A target minimum direct gap among crystals of three elements

Among 10 crystals of three elements, we look for a minimum direct gap of 1.036 eV within 0.200 eV, computing each candidate with r2SCAN in the unnamed plane-wave code. The following table gives the known mean atomic mass of each candidate:

| candidate | mean atomic mass (u) |
|---|---|
| Zn2Cd3O5 (R-3m) | 54.80 |
| ZrZnO3 (R-3) | 40.92 |
| HgCdSe2 (Cm) | 117.74 |
| Si3SnO8 (C2/m) | 27.58 |
| NaBiS2 (Fdd2) | 74.02 |
| Si4Ge5Sn (I-4m2) | 59.42 |
| MgGeSb2 (Pna2_1) | 85.11 |
| W3MoO12 (P4) | 52.47 |
| Sr2SnO4 (Cmce) | 51.14 |
| SnSO (P2_13) | 55.59 |

Among crystals of three elements, a higher mean atomic mass has mostly gone together with a smaller minimum direct gap in earlier results, and the search makes use of this. We begin with MgGeSb2 and find 0.774 eV. To raise the result, we pick Si4Ge5Sn, whose mean atomic mass is lower at 59.42 u. The calculation gives 0.440 eV. With Si4Ge5Sn we move away from the target despite its mean atomic mass. We keep searching. Since the result is too low, we go to a lower mean atomic mass: Sr2SnO4, at 51.14 u, gives 3.760 eV. A straight line through the two latest results points to a mean atomic mass near 57.93 u. Of the candidates left, SnSO (55.59 u) fits best. It gives 0.727 eV. Since the result is too low, we go to a lower mean atomic mass: W3MoO12, at 52.47 u, gives 1.150 eV. This crystal matches the target of 1.036 eV, and the search stops after five runs.